Question: which of 14 crystals that contain tantalum reaches a volume per atom of 11.61 Å³, within 0.30 Å³? I compute candidates one by one using PBEsol in the unnamed code. For guidance, here is the mean atomic mass of each candidate, known beforehand.

```
candidate         structure  mean atomic mass (u)
TaAgO3                  R3c                    67
TaN                  P6/mmm                    97
Ta2O5                  Pmmm                    63
LiTaO3                  R3c                    47
TaSi2                I4/mmm                    79
Ta3Cu                I4/mmm                   152
TaAs2                  C2/m                   110
KTaO3      cubic perovskite                    54
TaSe2             CdI2 type                   113
LaTaO4               Cmc2_1                    64
TaO2                 rutile                    71
TaRu              CsCl type                   141
TaAs                 I4_1md                   128
TaF3              ReO3 type                    59
```

Within crystals that contain tantalum, earlier results link a higher mean atomic mass to a larger volume per atom in most cases. I let this steer the search.

The first candidate is Ta3Cu, and its volume per atom comes out as 16.37 Å³. Above the target, so the next candidate should have a lower mean atomic mass. TaN, at 97 u, gives 11.35 Å³. That puts it within the tolerance of the target, so this is the crystal sought, found after two runs.